The volume per atom of Ni3Pb2S2 (R-3m) depends on the biaxial strain in the (0001) plane. We seek the setting that gives 17.8 Å³, within 0.1 Å³, using calculations with PBEsol in VASP 6.6.1. Runs may be carried out at -1.5, 0, +1.5 and +3 %, and at no other settings.

A first calculation at 0 % gives a value of 17.2 Å³. We know from physics that stretching a crystal usually gives it more volume. With the present value too low, the appropriate next setting is +3 %, and the calculation there gives 17.8 Å³. This value is close enough to 17.8 Å³, and the search is complete after two runs.